The question for SrZr2PbO6 (Pmm2) is this: at which pressure does its lattice parameter a come to 4.136 Å, within 0.003 Å? Calculations with MACE-MPA-0 in MACE will tell us. In answering this, we are restricted to the settings at which a run can be made, namely 0, 2.5, 5 and 7.5 GPa.

The search opens with a run at 0 GPa, which gives 4.174 Å. To correct a value that is too high, we use the fact that pressure usually shortens the lattice parameters. It points to 2.5 GPa as the next setting, for which we find 4.156 Å. Fitting a straight line to the last two points, we expect the target at about 5.3 GPa, so the next run is at 5 GPa, the nearest available setting. It yields 4.137 Å. That falls within the tolerance, so no further runs are needed, and the search is complete after three runs.